The target was a shear modulus of 65.93 GPa, within 3.00 GPa, among 14 crystals that contain cobalt. Calculations used PET-OMat-S in UPET, one candidate at a time. Earlier calculations had already given the volume per atom for every candidate. These values are shown in the table.

| candidate | structure | volume per atom (Å³) |
|---|---|---|
| Mg4CoNiIr10B4 | P4/m | 12.9 |
| Cs2MnCoI6 | P-3m1 | 41.3 |
| TiFe3Co2 | Cmmm | 12.0 |
| Al3Ga3Co2Pt2 | Pm | 15.2 |
| Co6GeSnC2 | P4/mmm | 10.9 |
| Co2Cu2Ag | R3m | 12.7 |
| MnCo6Ni5 | P3m1 | 10.8 |
| CaCoPdP2 | I-4m2 | 15.6 |
| CoNi2Pd | P-6m2 | 12.1 |
| Hf3Co3SiGe2 | P-62m | 14.9 |
| CoCuAgSn | Pmm2 | 15.4 |
| MnCoTe2 | P-3m1 | 20.0 |
| TiBeCo2 | Heusler | 10.9 |
| CoIr3 | Cu3Au type | 13.6 |

Earlier data on crystals that contain cobalt linked a larger volume per atom with a lower shear modulus in most cases. This relation, limited to crystals that contain cobalt, directed the search.

The first candidate was Cs2MnCoI6, with a calculated shear modulus of 3.11 GPa.

Too low. A smaller volume per atom was sought, and MnCoTe2, at 20.0 Å³, gave 29.57 GPa.

Below target, so the search moved to a smaller volume per atom: Co2Cu2Ag (12.7 Å³) gave 51.15 GPa.

Since the value fell short of the target, MnCo6Ni5 was chosen for its smaller volume per atom of 10.8 Å³. Its result was 91.58 GPa.

From the last two points, a straight line gave about 12.0 Å³ for the volume per atom at the target. TiFe3Co2, with 12.0 Å³, was nearest among those left and gave 65.72 GPa.

It matched 65.93 GPa within the tolerance, which identified it as the crystal looked for. The search took five runs.